Goal: find the biaxial strain in the (001) plane at which Si4GeSnC4 (Imm2) has a density of 4.465 g/cm³, within 0.009 g/cm³. We use PBE calculations in VASP 6.6.1. Values are available at -1, 0, +1 and +2 %. Other settings have no entries.

The first run, at +2 %, gives 4.345 g/cm³.

So far the result is too low. We know that stretching a crystal usually lowers its density. This points to 0 %, which gives 4.460 g/cm³. This is within the tolerance. The search ends here.